Which of 15 crystals that contain magnesium has a density of 6.317 g/cm³, within 0.200 g/cm³? The density is calculated with LDA in Quantum ESPRESSO 7.5, one candidate at a time. The table gives the known mean atomic mass for every candidate.

| candidate | structure | mean atomic mass (u) |
|---|---|---|
| MgAu | NiAs type | 110.6 |
| MgHgSb | half-Heusler | 115.6 |
| Ca2MgSO6 | Fm-3m | 23.3 |
| CaMg3O8 | R-3 | 20.1 |
| Mg3ZnO4 | Pm-3m | 25.3 |
| MgZn2O3 | Cmc2_1 | 33.8 |
| MgZn2Se3 | P3m1 | 65.3 |
| MgGa5P4 | R3m | 49.7 |
| Mg2Ti3SnO10 | Cm | 29.4 |
| BaMg3O4 | Pm-3m | 34.3 |
| SrMg2As2 | P-3m1 | 57.2 |
| MgSiO3 | C2/c | 20.1 |
| MgAgSb | half-Heusler | 84.6 |
| MgZrAl2O6 | P4/mmm | 26.5 |
| MgZnCdS3 | C222_1 | 49.7 |

Earlier results for crystals that contain magnesium show that those with a higher mean atomic mass mostly have a higher density. This guides the choice.

Starting with MgZnCdS3, the result is 3.869 g/cm³.

To raise the value, a candidate with a higher mean atomic mass is taken: MgAgSb, at 84.6 u. The result is 6.430 g/cm³.

This crystal is the one sought, and the search ends.